The search described below seeks the biaxial strain in the (0001) plane at which LaAl2BiO6 (R32) has a volume per atom of 10.76 Å³, within 0.02 Å³, with every run done with CHGNet 0.3.0+D3(BJ) in the chgnet package. Runs are available at -1.5, -0.75, 0, +0.75 and +1.5 % and at no other settings, which means the setting in question can only be one of these.

A first calculation at 0 % yields 10.87 Å³. It is known that stretching a crystal usually gives it more volume. With the current value too high, this pointed the search toward -1.5 %, and the run there gave 10.67 Å³. Drawing a straight line through the two most recent points puts the target at roughly -0.82 %, and the run at -0.75 %, the nearest available setting, yields 10.77 Å³. That is close enough to 10.76 Å³ to fall within the tolerance, and no further runs were needed.